### Maximum zone-centre phonon frequency without LO shift of crystals that contain copper: search for a set value

We seek, among 16 crystals that contain copper, one whose maximum zone-centre phonon frequency without LO shift is 532 cm⁻¹ within 10 cm⁻¹, calculating the maximum zone-centre phonon frequency without LO shift of one candidate at a time with PET-MAD-S 1.6 in UPET.

Values of mean nearest-neighbour distance from earlier calculations are as follows.

```
candidate,structure,mean nearest-neighbour distance (Å)
ScAlCu2SeS3,P1,2.3110
AlCu2Ag,R-3m,2.5252
ScCu2,I4/mmm,2.6469
Li4Cu3Au3Ge2,Cm,2.6007
Ga2CuSnN4,P-6m2,1.9785
SrCaCu2P2,P-3m1,2.5941
Ti2TaCu3,P3m1,2.6422
AlCuAgIr,P3m1,2.5719
CuAu,P4/mmm,2.6966
TaNbCu6Te8,P-42m,2.6109
Hf2Cu,I4/mmm,2.8164
LaAl3Cu,I4mm,2.6014
InCuAgPd,F-43m,2.7480
LiInCuS3,Imm2,2.3572
CuAu3Sn4,C2/m,2.7302
TiTlCuN2,P-4m2,2.1842
```

Among crystals that contain copper, a larger mean nearest-neighbour distance has mostly gone with a lower maximum zone-centre phonon frequency without LO shift in earlier results. The choice of candidate follows this trend.

1. First candidate: Ti2TaCu3, with a maximum zone-centre phonon frequency without LO shift of 254 cm⁻¹.
2. Too low, so a crystal with a smaller mean nearest-neighbour distance is next: ScAlCu2SeS3, with mean nearest-neighbour distance 2.3110 Å. It gives 427 cm⁻¹.
3. Linear estimate from the last two results: mean nearest-neighbour distance about 2.1100 Å. Closest remaining candidate: TiTlCuN2, at 2.1842 Å. Result: 533 cm⁻¹.

This crystal is the one sought, and the search ends.